This section locates the pressure at which the calculated lattice parameter a of SnO2 (rutile) equals 4.6863 Å, within 0.0060 Å. All runs use SevenNet-l3i5+D3(BJ) in SevenNet 0.13.0. Only the settings 0, 4, 8 and 12 GPa are admissible for the calculations.

Starting from 0 GPa, the calculation gives 4.7973 Å.

The value obtained so far is too high. It is known that pressure usually shortens the lattice parameters, so the search moves to 4 GPa and obtains 4.7558 Å.

Drawing a straight line through the last two results points to about 10.7 GPa. The run at 12 GPa, closest to this, gives 4.6858 Å.

The search is complete after three runs, since this value matches the target within the tolerance.